## Selection from films that contain selenium by electron affinity

Using GPAW with PBE, the electron affinity was computed candidate by candidate to find which of 12 films that contain selenium comes to 5.34 eV within 0.04 eV.

From earlier calculations, the band gap is already known for every candidate. These values are collected below.

| candidate | crystal structure | film | band gap (eV) |
|---|---|---|---|
| GaCuSeS(11-20) | P3m1 | 7.9 Å | 0.49 |
| Mg3Si3Se2O7(001) | – | 7 Å, Se at the surface | 1.04 |
| SnSe(001) | rock salt | 6.0 Å | 0.73 |
| GaCuTeSe(010) | Cc | 12.5 Å | 0.78 |
| In2Se3(100) | Imm2 | 10.4 Å | 1.12 |
| Cd2TeSe(11-20) | P3m1 | 4.5 Å | 2.15 |
| Sc2GeTe2Se2(100) | Imm2 | 8.6 Å | 0.55 |
| ZnSe(110) | zinc blende | 6.0 Å | 1.91 |
| Cd4SeS3(010) | Cm | 8.5 Å | 1.74 |
| Cs3Na6B3Se2O7(100) | – | 9 Å, Se at the surface | 1.63 |
| MgCdSe2(11-20) | P3m1 | 8.6 Å | 2.06 |
| HfPtSe2S2(110) | Imm2 | 15.8 Å | 0.27 |

The choice of candidates was guided by earlier results for films that contain selenium, in which those with a larger band gap mostly show a smaller electron affinity.

The first candidate is In2Se3(100), with a calculated electron affinity of 4.53 eV. Since the value falls short, a candidate with a smaller band gap comes next. That is GaCuSeS(11-20) (0.49 eV), which gives 4.54 eV. Below target. Next is HfPtSe2S2(110), chosen for its smaller band gap (0.27 eV), with the result 5.33 eV. The search thus ends with this crystal, which meets the target within the tolerance.